### A search for a set longitudinal speed of sound across crystals of space group Pm-3m

The task is to find which of 16 crystals of space group Pm-3m has a longitudinal speed of sound of 5.91 km/s, within 0.10 km/s. We calculate the longitudinal speed of sound one candidate at a time with PET-OMat-S in UPET. We have the mean atomic mass for all candidates in advance, as listed here.

```
candidate  mean atomic mass (u)
Ba4Se3S                     102
Al8CoNi3                     38
Sc3PbC                       71
BaB6                         29
SrCo3O4                      41
InFe3C                       59
La3InB                      108
Hf4CN3                       96
Ti3NiSi8                     36
Ni3AgC                       59
Y4P3N                        58
CdNi3C                       60
CdNi3N                       60
Sc3AlSi                      38
ZnRu3N                       77
Fe4C                         47
```

Among crystals of space group Pm-3m, those with a higher mean atomic mass mostly have a lower longitudinal speed of sound, according to earlier results. We use this to choose the next candidate.

We start with CdNi3N, which gives 5.54 km/s. The value undershoots, so we select Fe4C, whose mean atomic mass of 47 u is lower. This gives 5.99 km/s. That value meets the target, which identifies this crystal and ends the search.